From 13 crystals that contain molybdenum, a crystal with a shear modulus of 59.88 GPa, within 4.00 GPa, was sought. Each candidate was calculated individually with PET-MAD-S 1.6 in UPET. Earlier calculations had given the formation energy of every candidate. These values are collected in the following table.

```
candidate   structure  formation energy (eV/atom)
NbMoAs2        P2_1/m                     −0.4963
Zr2Mo3N5        P-6m2                     −0.8783
MoSiAs         P4/nmm                     −0.3020
Zr2Mo2SiC3     P6_3mc                     −0.5288
Ti4MoC5          R-3m                     −0.8568
Zr2WMo3N6          Cm                     −0.8469
WMo         CsCl type                      0.0047
NbMo             Imma                     −0.0843
HfTi2MoN4        Pmm2                     −1.5676
Mo2SbP          P-6m2                     −0.2197
AlMo3          P4/mmm                     −0.0362
TiMoCN            R3m                     −0.8891
ZrHfMo2N4        P2/m                     −1.0700
```

For crystals that contain molybdenum, previous results indicated that a higher formation energy was mostly accompanied by a lower shear modulus. This trend was used to choose the next candidate. The initial candidate, Ti4MoC5, gave a shear modulus of 167.91 GPa. The result was too high, so a crystal with a higher formation energy was chosen next: AlMo3, with a formation energy of −0.0362 eV/atom. It gave 63.32 GPa. This matched the target of 59.88 GPa within the tolerance, so this crystal was the one being looked for.